Finding a target minimum direct gap among crystals of two elements

Question: which of 10 crystals of two elements reaches a minimum direct gap of 4.2 eV, within 0.1 eV? Candidates are taken one by one and calculated with HSE06 in VASP. The crystal structures were relaxed beforehand with r2SCAN, a different method from the one used for these values. The table below gives the known mean atomic mass of each candidate.

| candidate | structure | mean atomic mass (u) |
|---|---|---|
| SiS2 | I-42d | 30.7 |
| La2S3 | P-3m1 | 74.8 |
| Si5Ge3 | Pmm2 | 44.8 |
| BeF2 | P6_222 | 15.7 |
| HgS | wurtzite | 116.3 |
| Si3Ge | R3m | 39.2 |
| SnO2 | fluorite | 50.2 |
| Sr2Si | antifluorite | 67.8 |
| TiO2 | P2_1/c | 26.6 |
| Ga2O3 | C2/m | 37.5 |

Among crystals of two elements, a higher mean atomic mass has mostly gone with a smaller minimum direct gap in earlier results. The search uses this to pick candidates. Candidate 1 is SnO2. The calculation gives 3.1 eV. Below the target. Next is Si3Ge, with a mean atomic mass of 39.2 u, which is lower. The calculation gives 1.8 eV. The calculation for Si3Ge moved away from the target. The mean atomic mass does not decide everything, and the search continues from here. Since the value lies below the target, we take BeF2, whose mean atomic mass is lower at 15.7 u. Its result is 10.5 eV. Through the last two results a straight line suggests a mean atomic mass near 32.7 u. SiS2, at 30.7 u, is the nearest of the remaining candidates and gives 4.4 eV. The result is too high. We move to a crystal with a higher mean atomic mass, Ga2O3 (37.5 u), which gives 4.2 eV. After five runs, Ga2O3 meets the target of 4.2 eV with 4.2 eV.